The target was a minimum direct gap of 4.72 eV, within 0.02 eV, for Sr2TiSnO6 (I4/m), to be reached by choosing the pressure. The calculations were done with HSE06 in VASP. Relaxed structures were taken from prior PBE calculations. No runs were possible at settings other than 0, 2, 4, 6 and 8 GPa.

The first calculation was done at 0 GPa and gave 4.47 eV.

Starting from an extreme setting gave a value that was too low. With every remaining setting on one side, 4 GPa was tried next, and the result was 4.69 eV.

Continuing the same way, the next run was made at 6 GPa, giving 4.78 eV.

The search closed with no setting inside the tolerance. The results for 4 GPa and 6 GPa, two neighbouring settings, lay on either side of 4.72 eV. Of these, 4 GPa was closer, giving 4.69 eV. A linear estimate put the target at roughly 4.7 GPa.

The table below gives the full list of runs described above, ordered as they were made.

```
pressure (GPa)	minimum direct gap (eV)
0	4.47
4	4.69
6	4.78
```